The target is a density of 5.75 g/cm³ for Sr2TiSnO6 (Fm-3m), with a tolerance of 0.01 g/cm³. We vary the pressure and compute each setting with MACE-MPA-0 in MACE. The setup permits runs at 0, 1.5, 3, 4.5 and 6 GPa. No intermediate or further settings enter the calculation.

We begin with a run at 0 GPa. It gives 5.59 g/cm³. So far the value is too low. We know that pressure raises the density. The next run therefore uses 1.5 GPa and returns 5.65 g/cm³.

The last two runs define a line that meets the target at roughly 4.0 GPa. We take the nearest setting, 4.5 GPa, and get 5.75 g/cm³. The result meets the target of 5.75 g/cm³ within the tolerance, so the search stops here.